This search looks for the biaxial strain in the (001) plane at which RbAuSe (Cmcm) reaches a volume per atom of 33.4 Å³, within 0.1 Å³. I ran the calculations with PBEsol in VASP 6.6.1. The available settings are limited to 0, +1.5, +3 and +4.5 %, and I have no runs at any other value.

The first run, at 0 %, gave 32.0 Å³. The value so far is too low. Since stretching a crystal usually gives it more volume, I moved to +3 %, which gave 33.1 Å³. A straight line through the last two runs reaches the target at about +3.8 %. The nearest available setting is +4.5 %, which gave 33.8 Å³. I found no setting that gives 33.4 Å³ within the tolerance. The settings +3 % and +4.5 % are adjacent, and their results lie on either side of the target without reaching it. Of the two, +3 % comes closest with 33.1 Å³. Interpolating linearly, the target would be reached at about +3.6 %.